The question for Sc2InN3 (Immm) is at which strain along [100] under uniaxial stress its density reaches 5.69 g/cm³, within 0.01 g/cm³. We answer it with SevenNet-l3i5 calculations in SevenNet 0.13.0. For this study, runs are limited to -3.6, -2.4, -1.2 and 0 %, with nothing in between.

The first run, at -2.4 %, gives 5.72 g/cm³.

So far the result is too high. We know that stretching a crystal usually lowers its density, so that points to -1.2 % as the next setting. It gives 5.68 g/cm³. The search ends here, since this is within the tolerance. Total: two runs.